### Adjusting the pressure to reach a wanted volume per atom in TaVN2 (P4/mmm)

Problem: at which pressure does the volume per atom of TaVN2 (P4/mmm) reach 9.43 Å³, within 0.01 Å³? We answer this with calculations using PET-OMAD-S in UPET. The allowed settings are 0, 2.5, 5 and 10 GPa, and no others.

A first calculation at 0 GPa yields 9.55 Å³. We have a value that is too high. It is known that pressure lowers the volume per atom. That points the search toward 5 GPa. With 5 GPa we obtain 9.43 Å³. This is within the tolerance. The search ends here.